### Tuning the strain normal to the plane of Ba2Si (antifluorite) through the biaxial strain in the (001) plane

We now ask at which biaxial strain in the (001) plane the strain normal to the plane of Ba2Si (antifluorite) reaches 0.69 %, to within 0.07 %, and we answer this with calculations using PBEsol in VASP 6.6.1. Here the choice is limited: a run can be performed at -1.5, -0.75, +0.75 and +1.5 %, and at no other setting.

We begin at +0.75 %, where the calculation yields -0.39 %.

So far the result is too low. Physics tells us that a crystal that is stretched in a plane usually gets thinner across it, and following that hint we move to -0.75 %, where the value comes out at 0.37 %.

If we draw a straight line through the last two results, it meets the target at roughly -1.38 %. We therefore run at -1.5 %, the closest setting available, and obtain 0.68 %.

The result therefore lies close enough to the target of 0.69 %, and we stop after three runs.